We look for the pressure that brings the lattice parameter b of Zr2TiGeO8 (Cm) to 3.758 Å, to within 0.007 Å, calculating with PET-MAD-S 1.6 in UPET. The settings available for the runs were 0, 5, 10, 15 and 20 GPa, and no others.

At 0 GPa, the first calculation gives 3.853 Å. The value so far is too high. Since pressure usually shortens the lattice parameters, the next setting should lie on the side that corrects this, so we try 5 GPa, which gives 3.811 Å. From the last two runs, a linear estimate gives about 11.3 GPa. We take the nearest available setting, 10 GPa, and obtain 3.773 Å. The last step went the right way but not far enough, so we go further, to 20 GPa. It gives 3.698 Å. The runs at 10 GPa and 20 GPa lie on either side of the target, so we go to 15 GPa between them, which gives 3.736 Å. The results for 10 GPa and 15 GPa, two neighbouring settings, bracket the target of 3.758 Å, but each lies outside the tolerance. The nearest is the one for 10 GPa, which gives 3.773 Å. A straight line between the two results crosses the target at about 12.0 GPa.